## The biaxial strain in the (001) plane at which YPtSb (half-Heusler) reaches a chosen volume per atom

We look for the biaxial strain in the (001) plane that brings the volume per atom of YPtSb (half-Heusler) to 24.55 Å³, allowing a deviation of 0.06 Å³. The runs are PBE calculations carried out in VASP 6.6.1. Calculations are available only at -2, -1, 0, +1 and +2 %, so the answer has to be chosen from among these settings.

At 0 %, the first run gives a value of 24.12 Å³. The result up to now is too low. It is known that stretching a crystal usually gives it more volume, so the setting should be changed in that sense, and we therefore try +2 %, obtaining 24.71 Å³.

A straight line through the last two runs reaches the target at about +1.5 %. The nearest available setting is +1 %, which gives 24.41 Å³. Although 24.55 Å³ falls between the results for the neighbouring settings +1 % and +2 %, neither of them comes within the tolerance, so the search ends without a match. Of the two, +1 % comes closest with 24.41 Å³, and interpolating linearly between them puts the target near +1.5 %.